Pressure needed for a given volume per atom in Al6CuIr (P-6m2)

The aim is to find the pressure at which Al6CuIr (P-6m2) has a volume per atom of 15.49 Å³, within 0.04 Å³. Method: PET-OMat-S in UPET 0.3.1. The available settings are 0, 1.5, 3 and 6 GPa, and no others can be run.

Starting at 0 GPa gives 15.68 Å³. 3 GPa comes next, because pressure lowers the volume per atom and the value so far is too high. It gives 15.29 Å³. The last two results, joined by a straight line, hit the target at about 1.5 GPa. A run at 1.5 GPa, the nearest setting, gives 15.48 Å³. This is within the tolerance of the target, so the search ends.